## Target volume per atom of GaPb2SbO6 (P4/mmm): search over strain along [110] under uniaxial stress

At which strain along [110] under uniaxial stress does the volume per atom of GaPb2SbO6 (P4/mmm) reach 13.12 Å³, within 0.01 Å³? This is determined by calculations with SevenNet-l3i5 in SevenNet. No settings other than 0, +0.75, +1.5 and +2.25 % were considered in the calculations.

The value obtained in the first run, at 0 %, is 13.00 Å³. The next run used +0.75 %, which gave 13.05 Å³. This setting was chosen on the side indicated by physics, since stretching a crystal usually gives it more volume and the preceding value was too low. A straight line through the last two runs reaches the target at about +1.80 %. The nearest available setting is +1.5 %, which gives 13.10 Å³. Since the target was approached but not reached, the setting is moved further, to +2.25 %. This gives 13.15 Å³. No setting met the tolerance. The target 13.12 Å³ lies between the results for the neighbouring settings +1.5 % and +2.25 %, but neither result falls within the tolerance. The closest result, 13.10 Å³, was obtained with +1.5 %. A linear interpolation between the two results reaches the target at about +1.80 %.